This memo sets out a search for the thickness of a film with (100) faces giving NaAlSi (P4/nmm) a mean nearest-neighbour distance of 2.706 Å within 0.001 Å, using PET-OMAD-S calculations in UPET 0.3.1. Calculations can only be run at the following settings: 6.2, 8.2, 10.3 and 12.3 Å.

We began at 10.3 Å, which gives 2.703 Å. Too low, and the direction is not yet known, so a second point was taken at 6.2 Å, giving 2.689 Å.

That moved away from the target, so we went the other way, to 12.3 Å, which gives 2.706 Å. That is close enough to the target, and the search stops at this point.